We look for a crystal with a band gap of 0.870 eV, within 0.040 eV, among 8 crystals of space group R3m. Candidates are calculated one at a time with r2SCAN+D4, using VASP 6.6.1. Structural relaxation was done in advance with r2SCAN, and these calculations start from the relaxed structures. Below is a table of the candidates and their known mean atomic mass.

| candidate | mean atomic mass (u) |
|---|---|
| CdHgTeS | 118.16 |
| LaLuBiAs | 149.45 |
| Hg2TeS | 140.21 |
| Al7Sb3As4 | 60.99 |
| InGaZnO4 | 44.85 |
| Ga7Sb3As4 | 82.36 |
| GaCdAsSe | 84.01 |
| In2SbAs | 106.58 |

The selection is guided by a trend seen in earlier results for crystals of space group R3m: a higher mean atomic mass mostly comes with a smaller band gap.

Starting with In2SbAs, the calculated band gap is 0.000 eV. Since the value is too low, the next choice is Al7Sb3As4, with a lower mean atomic mass of 60.99 u. The result is 0.961 eV. Since the value is too high, the next choice is Ga7Sb3As4, with a higher mean atomic mass of 82.36 u. The result is 0.000 eV. The search stops here. Based on the results collected and the rule used for the search, the crystal we are looking for should have a mean atomic mass between 60.99 u and 82.36 u, but no candidate that has not yet been tried lies in that interval. The nearest value found was 0.961 eV, for Al7Sb3As4.